Our target is a volume per atom of 10.75 Å³ for HfTaNb2N4 (P2/m), within 0.02 Å³. We vary the pressure and calculate each setting with PBE in VASP. The answer has to come from a fixed set of settings, because runs are possible only at 0, 2.5, 5, 7.5 and 10 GPa.

We start with 0 GPa and obtain 11.01 Å³. The last value is too high, and pressure lowers the volume per atom. So we step to 5 GPa, where the calculation returns 10.84 Å³. The last two runs, joined by a straight line, put the target at about 7.6 GPa. We take 7.5 GPa as the nearest setting and find 10.75 Å³. This result meets the target within the tolerance, and the search ends.